Determination of the pressure at which Al3GaTe4 (I422) attains a target lattice parameter c

It was to be determined at which pressure the lattice parameter c of Al3GaTe4 (I422) comes to 6.50 Å within 0.01 Å. Calculations were performed with CP2K 2026.2 at the LDA level. The accessible settings are restricted to 0, 1.5, 3 and 6 GPa, and no runs are possible at any other value.

A first calculation was made at 0 GPa, yielding 6.55 Å. So far the result is too high. It is known that pressure usually shortens the lattice parameters. Accordingly, 3 GPa is chosen as the next setting, and 6.46 Å is obtained.

A straight line through the last two runs reaches the target at about 1.7 GPa. The nearest available setting, 1.5 GPa, was used next and gave 6.50 Å. The tolerance is met, and the search is concluded with three runs in total.